For TiNbN2 (P4/mmm), we seek the biaxial strain in the (001) plane that brings the strain normal to the plane to -0.53 %, allowing a deviation of 0.06 %. The values come from SIESTA calculations with LDA. Calculations are available at -1.6, -0.8, +0.8 and +1.6 % and at no other settings.

At -1.6 %, the starting point, the result is 0.68 %. The value so far is too high. Since a crystal that is stretched in a plane usually gets thinner across it, the next setting is -0.8 %, which gives 0.32 %.

Fitting a straight line to the last two runs gives an estimate of about +1.09 % for the target. With +0.8 % as the nearest available setting, the result is -0.31 %. A linear estimate from the last two results puts the target near +1.36 %. The closest setting that can be used is +1.6 %, where the result is -0.55 %. That is close enough to the target of -0.53 %, so no further run is needed.